The task is to find which of 13 crystals of space group P3m1 has a c-axis Drude plasma energy of 5.544 eV, within 0.200 eV. We calculate the c-axis Drude plasma energy one candidate at a time with PBEsol in Quantum ESPRESSO 7.5. For each candidate, the Fermi velocity is known from earlier calculations and appears in the following table.

```
candidate  mean Fermi velocity (×10⁵ m/s)
TiMoGe                                2.7
Pt2RhIr                               3.5
TaNbC                                 3.5
ZrHfCN                                5.1
Cu2RhIr                               3.7
TiMoSi                                3.1
NiCuSn                                5.7
VWMoC                                 2.7
Nb2CN                                 3.7
CuPtIrRu                              4.1
TaVN                                  4.8
RuMoSiC                               2.3
TiMoC                                 2.1
```

The choice draws on earlier results for crystals of space group P3m1: where the Fermi velocity is higher, the c-axis Drude plasma energy is mostly higher as well.

Starting with CuPtIrRu, we obtain 4.701 eV.

Too low. The next choice is TaVN, with a higher Fermi velocity of 4.8 ×10⁵ m/s, and it returns 5.445 eV.

This crystal meets the target of 5.544 eV, so the search ends after two runs.